### Tuning the mean nearest-neighbour distance of GeSe (single layer) by biaxial strain in its plane

For GeSe (single layer), we search for the biaxial strain in its plane that gives a mean nearest-neighbour distance of 2.5411 Å within 0.0004 Å. The runs use PET-OMat-S in UPET. Calculations are available only at -3, -1.5, 0, +1.5 and +3 %.

Run one uses 0 % and gives 2.5371 Å. This falls short of the target. A single run gives no direction. At -3 %, the result is 2.5413 Å. The target is reached within the tolerance. In total, two runs were made. An interpolation between the runs places exactly 2.5411 Å at about -2.86 %.